# C (diamond): pressure needed for a given volume per atom

Goal: find the pressure at which the volume per atom of C (diamond) reaches 5.636 Å³, within 0.007 Å³. Calculated with PBE in Quantum ESPRESSO 7.5. Settings are limited to 0, 4, 8 and 12 GPa. Other values cannot be run.

First calculation at 0 GPa gives 5.690 Å³. So far the value is too high. We know that pressure lowers the volume per atom. That points to 8 GPa, which gives 5.589 Å³. A line through the last two points hits the target near 4.3 GPa. Closest option is 4 GPa. Got 5.638 Å³. This is within the tolerance of the target. The search ends.